# Comparing crystals of space group P-3m1 against a target bulk modulus

The aim is to find, among 12 crystals of space group P-3m1, a crystal with a bulk modulus of 68 GPa within 7 GPa. Candidates are calculated one after another with PET-OMat-S in UPET 0.3.1. The table lists the mean nearest-neighbour distance of each candidate, taken from earlier calculations.

```
candidate     mean nearest-neighbour distance (Å)
NiWP2                                      2.3464
BaSr2Fe3O9                                 2.1274
MgSn2Se2S                                  2.8588
TiCrAlC                                    2.1948
Co6Ir                                      2.4734
Zr2InTe3                                   3.0019
Fe3Co4Ni2Ge3                               2.4668
Zr2Nb4C3                                   2.2278
Al6Co2Ni                                   2.4432
TiTaN2                                     2.1834
Mg3Sb2                                     2.9048
Zr3HfAl4N8                                 2.1438
```

Earlier results indicate that, for crystals of space group P-3m1, the bulk modulus is mostly lower where the mean nearest-neighbour distance is larger. The choice of candidates follows this pattern. We start with Co6Ir, which gives 182 GPa. Too high. A larger mean nearest-neighbour distance should help, so Zr2InTe3 (3.0019 Å) comes next and yields 41 GPa. A linear estimate based on the last two results points to a mean nearest-neighbour distance of about 2.9007 Å, and Mg3Sb2, the nearest remaining candidate at 2.9048 Å, yields 42 GPa. Too low. A smaller mean nearest-neighbour distance should help, so MgSn2Se2S (2.8588 Å) comes next and yields 56 GPa. The search ends here without a match. From the results so far and the rule that guided the search, the wanted crystal should have a mean nearest-neighbour distance between 2.4734 Å and 2.8588 Å, but none of the untried candidates falls in that range. The closest result came from MgSn2Se2S, at 56 GPa.